Among 8 films that contain silicon, one with a band gap of 2.78 eV, within 0.20 eV, was sought. Candidates were calculated one after another with r2SCAN+D4, using the unnamed plane-wave code.

Earlier calculations had given the mean nearest-neighbour distance for each candidate, listed in the table below.

| candidate | crystal structure | film | mean nearest-neighbour distance (Å) |
|---|---|---|---|
| Sr3SiO(001) | Pnma | 7.0 Å | 2.5946 |
| CdSiBi2(110) | I-42d | 11.5 Å | 2.7168 |
| Si3N4(0001) | P6_3/m | 5.8 Å | 1.6534 |
| SrSi2(001) | P4_332 | 4.9 Å | 2.6075 |
| SiO2(101) | P4_12_12 | 12.3 Å | 1.6108 |
| Cu2SiS3(110) | Cmc2_1 | 16.3 Å | 2.1519 |
| ThSiO4(100) | I4_1/amd | 10.7 Å | 1.7441 |
| Al2Ga2SiO8(001) | C2/m | 7.5 Å | 1.7845 |

Among films that contain silicon, a larger mean nearest-neighbour distance had mostly gone with a smaller band gap in earlier results. The choice was guided by this.

1. The calculation for SiO2(101), the starting candidate, gave 6.42 eV.
2. The result was too high, so a crystal with a larger mean nearest-neighbour distance was taken next: Sr3SiO(001), whose mean nearest-neighbour distance is 2.5946 Å. It gave 0.32 eV.
3. A straight line through the last two results put the target at a mean nearest-neighbour distance of about 2.1979 Å. Of the remaining candidates, Cu2SiS3(110) came nearest, at 2.1519 Å, and it gave 1.51 eV.
4. Drawing a straight line through the previous two results pointed to a mean nearest-neighbour distance of about 1.6794 Å. Among those left, Si3N4(0001) (1.6534 Å) was closest. Its result was 2.81 eV.

As this crystal met the target of 2.78 eV, it was taken as the result of the search.